Selecting from crystals of three elements by bulk modulus

There are 10 crystals of three elements to choose from. We want a bulk modulus of 113.27 GPa, with a tolerance of 9.00 GPa. MACE computes one candidate at a time with MACE-MPA-0.

The volume per atom of every candidate is known from earlier calculations. It is shown below.

| candidate | structure | volume per atom (Å³) |
|---|---|---|
| Sn3SeS2 | P-3m1 | 26.002 |
| TiNbS4 | P-4m2 | 18.255 |
| Si14GePb | P-42m | 21.659 |
| CoNiRu | C2/m | 12.048 |
| MnCo6Pt | Fm-3m | 11.855 |
| MnPtSn | P4_2/mmc | 20.551 |
| VMoN2 | Pmm2 | 9.385 |
| NbAlO4 | P2_1/c | 9.658 |
| Al3Ni2Rh | C2/m | 12.653 |
| Ru5Si3Ge2 | P2/m | 13.105 |

Earlier results for crystals of three elements show a pattern. Those with a larger volume per atom mostly have a lower bulk modulus. This guides the choice. The first candidate is NbAlO4. Its bulk modulus comes out as 250.00 GPa. The result lies above the target. So we move to a larger volume per atom. TiNbS4, with 18.255 Å³, gives 105.21 GPa. This crystal meets the target of 113.27 GPa. The search stops here.